## How the pressure controls the maximum zone-centre phonon frequency without LO shift of TiSiO4 (F-43m)

The task is to find the pressure that brings the maximum zone-centre phonon frequency without LO shift of TiSiO4 (F-43m) to 1113.48 cm⁻¹, within 5.00 cm⁻¹. Each run is a calculation with PBEsol in VASP 6.6.1. Calculations are available only at the following settings: 0, 2, 4 and 6 GPa.

At 0 GPa, the starting point, the value is 1070.68 cm⁻¹. The value from the first run is too low. That run used the outermost setting, so nothing lies further in that direction. We therefore turn to 4 GPa, and obtain 1122.37 cm⁻¹. The target is enclosed by the runs at 0 GPa and 4 GPa. We therefore try 2 GPa, between them, and obtain 1097.19 cm⁻¹. No available setting meets the target. The results for 2 GPa and 4 GPa enclose 1113.48 cm⁻¹, yet both fall outside the tolerance. Of these, 4 GPa comes nearest, with 1122.37 cm⁻¹. Linear interpolation places the target at about 3.3 GPa.

The table gives every run from the steps above. Rows follow the order of calculation.

| pressure (GPa) | max. phonon at Γ, no LO shift (cm⁻¹) |
|---|---|
| 0 | 1070.68 |
| 4 | 1122.37 |
| 2 | 1097.19 |